We look among 10 crystals that contain zinc for a formation energy of −0.6216 eV/atom, within 0.0900 eV/atom. The formation energy is computed for a single candidate at a time, using PBE in VASP.

For each candidate, the table shows its known mean atomic mass.

```
candidate    structure  mean atomic mass (u)
LaZnNi2       P6_3/mmc                  80.4
ZnFeSeS             Cm                  58.1
MgZn4CuO6         P3m1                  37.1
ZnHg2Te3            C2                 141.6
Mg6ZnCdO8         C2/m                  28.2
MnZnTe2           C2/m                  93.9
Zn2CdHgS4         P3m1                  71.5
Zn6AlSb           R-3m                  67.6
ZrZnO3             R3c                  40.9
Zn5Cd5Se8S2         Cm                  79.2
```

For crystals that contain zinc, earlier results point one way. When the mean atomic mass is higher, the formation energy is mostly higher too. That helps decide which candidate to try.

First up is Mg6ZnCdO8, with a formation energy of −2.3018 eV/atom.

The result is below the target. We turn to a crystal with a higher mean atomic mass: MnZnTe2, at 93.9 u. Its result is −0.1255 eV/atom.

A linear estimate puts the ideal mean atomic mass at about 78.9 u. Among those left, Zn5Cd5Se8S2 is nearest with 79.2 u. It gives −0.6507 eV/atom.

This is the crystal the search was looking for.